At which biaxial strain in the (10-10) plane does the density of CuAuSn2 (P-3m1) reach 9.73 g/cm³, within 0.01 g/cm³? Answered by PBE calculations in VASP. Runs are possible only at -2.4, -1.6, -0.8 and 0 %.

Run 1, at 0 %, gives 9.63 g/cm³. Stretching a crystal usually lowers its density. With the value too low, this points to -0.8 %, which gives 9.69 g/cm³. By a linear estimate the target lies at about -1.33 %. Next run at -1.6 %, the nearest setting: 9.75 g/cm³. -1.6 % and -0.8 % are neighbouring settings, and the target of 9.73 g/cm³ falls between their results, yet neither result is within tolerance. The search ends without a match. The closest result is 9.75 g/cm³, for -1.6 %. Linear interpolation puts the target at about -1.33 %.